The task is to find the share of O replaced by Cl at which TiVO4 (Cmmm) has a lattice parameter a of 6.465 Å, within 0.060 Å. I use PET-OMat-S in UPET for the calculations. You can choose among 0, 6.25, 12.5 and 25 %, since these are the settings at which runs can be done.

I begin with 6.25 %, which yields 6.804 Å.

Since the result is too high and one run shows no direction, I add a run at 0 %. It gives 6.484 Å. That is close enough to 6.465 Å, and the search ends.